### Determination of the biaxial strain in the (11-20) plane that yields a target volume per atom in AlB3N4 (P3m1)

For AlB3N4 (P3m1), the biaxial strain in the (11-20) plane is sought that yields a volume per atom of 6.88 Å³, with a tolerance of 0.02 Å³. Answers are obtained from PBE calculations carried out with VASP 6.6.1. Runs could be performed exclusively at -2, -1, 0, +1 and +2 %, and no intermediate settings were considered.

An initial calculation at 0 % yields 7.11 Å³. The value obtained so far is too high. Since stretching a crystal usually gives it more volume, the next run used -2 %, which gave 6.88 Å³. The value thus meets the target of 6.88 Å³ within the stated tolerance, and the search ends here after two runs.